The pressure at which HfAlPd2 (Heusler) reaches the target mean nearest-neighbour distance

For HfAlPd2 (Heusler), the mean nearest-neighbour distance is to be brought to 2.7464 Å, within 0.0040 Å, by varying the pressure. Calculations with r2SCAN in GPAW supply the values. Results can be obtained at 0, 4, 8 and 16 GPa, but not at intermediate settings.

Run one is made at 8 GPa and gives 2.7293 Å. The value so far is too low. Since pressure usually brings the atoms closer together, the next setting is 0 GPa. It gives 2.7680 Å. The last two runs, joined by a straight line, meet the target near 4.5 GPa. Of the available settings, 4 GPa is closest. It gives 2.7477 Å. The target was 2.7464 Å. This result is within the tolerance, so no further run is needed.

All runs are collected in the following table, in chronological order.

| pressure (GPa) | mean nearest-neighbour distance (Å) |
|---|---|
| 8 | 2.7293 |
| 0 | 2.7680 |
| 4 | 2.7477 |